Search among crystals of space group F-43m for a crystal with the wanted density

We are looking for a crystal with a density of 1.63 g/cm³, give or take 0.10 g/cm³, among 12 crystals of space group F-43m. Each candidate is calculated in turn with PBE, using VASP 6.6.1. For guidance, the known mean atomic mass of each candidate:

```
candidate  mean atomic mass (u)
Ga4PtRu                      96
HfSi5                        53
Na4AlO                       22
KLaZrNbO6                    46
VSbS4                        50
Sn2C3                        55
ScSi4O                       29
AlAs5                        67
Rb4SrSn                      91
AlP5                         30
ZnBe4Te                      38
Al5P                         28
```

Among crystals of space group F-43m, a higher mean atomic mass has mostly gone with a higher density in earlier results. The search uses this as a guide. First up is AlP5, which gives 3.31 g/cm³. That is too high, so a crystal with a lower mean atomic mass is next: Na4AlO, whose mean atomic mass is 22 u. It gives 1.56 g/cm³. That is the one. Two runs in all.